VASP 6.6.1 calculations with PBE guide the search. The target is a density of 8.233 g/cm³ for TiNbPb2O6 (P4/mmm), within 0.004 g/cm³. We vary the strain along [110] under uniaxial stress. We can run the calculation only at 0, +1, +2 and +3 %.

We begin with 0 %. This gives 8.262 g/cm³. Physics points the way here: stretching a crystal usually lowers its density. With the value too high, we pick +2 %. The result is 8.209 g/cm³.

The last two runs give a linear estimate of about +1.1 %. We choose +1 %, the closest setting, and find 8.236 g/cm³. The result is within the tolerance, so no further run is needed.